## A survey of crystals of space group Cmmm for a prescribed formation energy

Among 12 crystals of space group Cmmm, a crystal is sought with a formation energy of −2.92 eV/atom, within a tolerance of 0.10 eV/atom. The formation energy of each candidate is calculated in turn with PBE, using Quantum ESPRESSO. The mean nearest-neighbour distance of each candidate is known from earlier calculations and is listed below.

| candidate | mean nearest-neighbour distance (Å) |
|---|---|
| TaW | 2.7886 |
| Ni3Pd | 2.4467 |
| LiNiF4 | 1.8877 |
| RhIrO4 | 1.9716 |
| NiCuF4 | 2.0094 |
| HfSiO4 | 1.8633 |
| LiFeCl4 | 2.4032 |
| Al3Cu | 2.7458 |
| BaTi3Pb2O9 | 2.1516 |
| Ni3Cu | 2.4313 |
| Zr2NbN3 | 2.2395 |
| NbWSi4 | 2.6617 |

The choice is guided by a trend in earlier results for crystals of space group Cmmm: those with a larger mean nearest-neighbour distance mostly show a higher formation energy.

The search begins with LiNiF4, whose formation energy is calculated to be −2.06 eV/atom.

Being too high, this value points to a crystal with a smaller mean nearest-neighbour distance. HfSiO4, with 1.8633 Å, is calculated next and gives −2.89 eV/atom.

This identifies the crystal sought, and the search concludes after two runs.